The goal is an ionisation energy of 4.99 eV, within 0.05 eV. There are 12 films that contain aluminium to choose from, and each is calculated with PBE in CP2K only when needed. The crystal structures were relaxed beforehand with PBEsol, a different method from the one used for these values. Before starting, look at the band gap of the candidates, which earlier calculations provide:

```
candidate          crystal structure                    film  band gap (eV)
AlInSbN(11-20)                  P3m1                   3.9 Å           1.54
GaAlP2(11-20)                    R3m                   9.6 Å           0.99
AlSb(110)                zinc blende                   4.4 Å           1.39
Al6SbAs3P2(10-10)               P31m                  18.1 Å           1.48
GaAl3N4(100)                  Pmn2_1                   6.3 Å           2.55
AlP(110)                           –  10 Å, P at the surface           1.02
YSc4AlN6(110)                      –  9 Å, Al at the surface           0.27
AlInS3(11-20)                    R3c                   9.4 Å           1.36
Al2Ga3Sb4As(100)                Imm2                   4.3 Å           0.83
Al2Ga3Sb5(11-20)                 R3m                   8.7 Å           0.63
Al4GaSbAs4(11-20)                R3m                   8.2 Å           0.91
Al4InAs3P2(11-20)                R3m                   8.0 Å           1.21
```

For films that contain aluminium, the band gap and the ionisation energy mostly rise together in earlier results, with a larger band gap going with a higher ionisation energy. The choice below follows this.

Starting with AlInSbN(11-20), the result is 5.05 eV. Since the result is too high, we pick a crystal with a smaller band gap, namely Al6SbAs3P2(10-10) (1.48 eV), and get 5.24 eV. The result for Al6SbAs3P2(10-10) moved away from the target, against the rule of thumb, so band gap is not all that counts. The search goes on. Since the result is too high, we pick a crystal with a smaller band gap, namely AlInS3(11-20) (1.36 eV), and get 6.05 eV. For AlInS3(11-20), the value moved the wrong way. The band gap alone does not decide the outcome, so we keep going. Since the result is too high, we pick a crystal with a smaller band gap, namely YSc4AlN6(110) (0.27 eV), and get 4.06 eV. The last two results, joined by a straight line, point to a band gap of about 0.78 eV. Of those left, Al2Ga3Sb4As(100) with 0.83 eV is nearest. It yields 4.95 eV. Here the search ends, since this is the crystal we wanted.